Search for the biaxial strain in the (0001) plane that brings the density of Al2PN (R3m) to 2.733 g/cm³, within 0.006 g/cm³, using PBE calculations in Quantum ESPRESSO 7.5. Possible settings for the runs: -1.5, -0.75, 0, +0.75 and +1.5 % only.

Began at 0 % and got 2.684 g/cm³.

-0.75 % next, because the value is too low and stretching a crystal usually lowers its density. Result: 2.715 g/cm³.

A straight line through the last two runs reaches the target at about -1.19 %. Nearest available setting is -1.5 %, which gives 2.744 g/cm³.

The target of 2.733 g/cm³ lies between the results of the neighbouring settings -1.5 % and -0.75 %. Both fall outside tolerance, so the search stops here. -1.5 % is the nearer, at 2.744 g/cm³. A straight line between them meets the target at roughly -1.22 %.